The goal is a volume per atom of 12.8 Å³, with a tolerance of 0.7 Å³, among 12 crystals of space group Cm. We work through them one by one with PBEsol calculations in VASP 6.6.1.

For each candidate the mean atomic mass is already available, as listed below.

\begin{tabular}{lr}
\hline
candidate & mean atomic mass (u) \\
\hline
Na3LiC2O6 & 16.3 \\
AlB4P5 & 22.5 \\
Ga2SbP & 73.0 \\
Ga3In3Sb2AsP3 & 80.4 \\
Al2In4As5P & 76.6 \\
Sc5AlN6 & 28.0 \\
AlGaInP3 & 50.7 \\
ZnHg3Te2Se2 & 135.0 \\
Ga6SbAs3P2 & 68.9 \\
TiSn3Te3SeS4 & 82.8 \\
AlGa2In2As5 & 77.1 \\
Cd6TeSe5 & 99.7 \\
\hline
\end{tabular}

So for crystals of space group Cm, the earlier results suggest a rule: when the mean atomic mass is higher, the volume per atom is mostly larger too. We use that to pick candidates.

For the first run we take Ga2SbP and get 24.0 Å³. We're over the target, so the next candidate should have a lower mean atomic mass. Na3LiC2O6 has 16.3 u, and it comes out at 11.5 Å³. If we draw a straight line through the last two points, the target sits at a mean atomic mass near 22.2 u. The closest remaining candidate is AlB4P5, at 22.5 u, which gives 13.1 Å³. This result falls within the tolerance, which makes this crystal the one being looked for.